At which pressure does the Fermi velocity of Nb (bcc) reach 5.691 ×10⁵ m/s, within 0.008 ×10⁵ m/s? Calculations with WC in FLEUR answer this. Before these calculations, the structures had been relaxed with another method, PBEsol. Calculations are available only at the following settings: 0, 1.5, 3 and 6 GPa.

The first run, at 6 GPa, gives 5.850 ×10⁵ m/s. Since the first run already sat at one end of the range of settings and its value was too high, the remaining candidates all lie on one side of it. Of these, 3 GPa comes next, and it gives 5.775 ×10⁵ m/s. If we draw a straight line through the last two results, it meets the target near −0.4 GPa. We run at 0 GPa, the closest setting available, and obtain 5.694 ×10⁵ m/s. This is within the tolerance of the target, so the search ends here.